At what biaxial strain in the (010) plane does the density of WMo3S8 (Imm2) come to 5.68 g/cm³ (within 0.01 g/cm³)? To find out, we ran MACE-MPA-0+D3(BJ) calculations in MACE 0.3.16. The available settings are -1.5, -1, -0.5 and 0 %, and no others can be run.

We start at 0 % and get 5.64 g/cm³. So far the result is too low. The physics helps here: stretching a crystal usually lowers its density. Following that, we go to -1 %, which gives 5.73 g/cm³. A straight line through the last two runs reaches the target at about -0.44 %. The nearest available setting is -0.5 %, which gives 5.68 g/cm³. That lands within the tolerance, so we are done after three runs.